Among 8 crystals of space group P2_1/m, a crystal with a mean nearest-neighbour distance of 2.5202 Å, within 0.0200 Å, is sought. Each mean nearest-neighbour distance comes from an r2SCAN calculation in the unnamed code, done one candidate after another. For every candidate, the mean atomic mass is known in advance:

| candidate | mean atomic mass (u) |
|---|---|
| Ti2CoNiSi2 | 44.9 |
| WMo | 139.9 |
| SrAgBiSe3 | 106.9 |
| Ga6S7 | 49.4 |
| Al2AsP | 40.0 |
| Mg2CdO3 | 34.8 |
| Sb2Te2Se | 115.5 |
| SiGe | 50.4 |

In earlier results for crystals of space group P2_1/m, crystals with a higher mean atomic mass mostly show a larger mean nearest-neighbour distance, and the candidates are chosen accordingly.

First, Mg2CdO3 is calculated, giving 2.1285 Å. Too low. Next comes SrAgBiSe3, whose mean atomic mass is higher at 106.9 u, and it gives 2.8599 Å. Since the result is too high, SiGe is chosen for its lower mean atomic mass (50.4 u). It gives 2.3768 Å. Across three runs, the search did not find the wanted crystal. Going by the results and the guiding rule, its mean atomic mass ought to be between 50.4 u and 106.9 u. None of the untried candidates is in that range. The closest result came from SiGe, at 2.3768 Å.